Target: a band gap of 3.30 eV, within 0.09 eV. Candidates: 8 crystals with the cubic perovskite structure. Each is calculated in turn with RPBE in the unnamed plane-wave code.

Candidates and their known mean atomic mass:

| candidate | mean atomic mass (u) |
|---|---|
| CsSnI3 | 126.5 |
| PbTiO3 | 60.6 |
| CsPbBr3 | 116.0 |
| KMgF3 | 24.1 |
| CsPbI3 | 144.2 |
| TlCdF3 | 74.8 |
| KZnF3 | 32.3 |
| LaAlO3 | 42.8 |

For crystals with the cubic perovskite structure, earlier results indicate that the band gap is mostly smaller where the mean atomic mass is higher. The search uses this to decide which candidate to try.

1. CsPbI3 is calculated first. It gives 1.73 eV.
2. This is too low. The next candidate is CsPbBr3, whose mean atomic mass is lower, at 116.0 u. It gives 2.09 eV.
3. Too low, so the search moves to a lower mean atomic mass. TlCdF3 has 74.8 u and gives 3.95 eV.

The search ended without a match after three runs. The results so far and the search rule place the wanted mean atomic mass between 74.8 u and 116.0 u. None of the untried candidates falls in that range. The closest result was that of TlCdF3, with 3.95 eV.